I want to find the biaxial strain in the (110) plane at which the minimum direct gap of Mg3CdO4 (Pm-3m) reaches 2.70 eV, within 0.02 eV, using PBEsol calculations in VASP. The settings open to me are -1, 0, +1 and +2 %, and nothing else.

I started at 0 % and got 3.01 eV. Too high. With a single point I cannot tell the direction, so I tried +1 % as well and got 2.85 eV. The linear estimate from the last two runs is about +1.9 %. I used +2 %, the closest setting, and got 2.69 eV. This is within tolerance, so the search ends after three runs.